## Finding the pressure at which CaSi (Cmcm) reaches a target mean nearest-neighbour distance

We want the pressure at which CaSi (Cmcm) has a mean nearest-neighbour distance of 2.69 Å. A tolerance of 0.01 Å is allowed. The runs use PET-OMat-S in UPET. The setting is limited to a fixed set. It can take 0, 2, 4, 6 and 8 GPa, and nothing in between.

The first run is at 0 GPa. It gives 2.77 Å.

So far the value is too high. Physics helps here: pressure usually brings the atoms closer together. The next run therefore uses 4 GPa and gives 2.71 Å.

The last two runs define a straight line. It meets the target at roughly 5.3 GPa. At 6 GPa, the nearest setting, we get 2.69 Å.

This meets the target. At 6 GPa, the value is 2.69 Å. The search took three runs.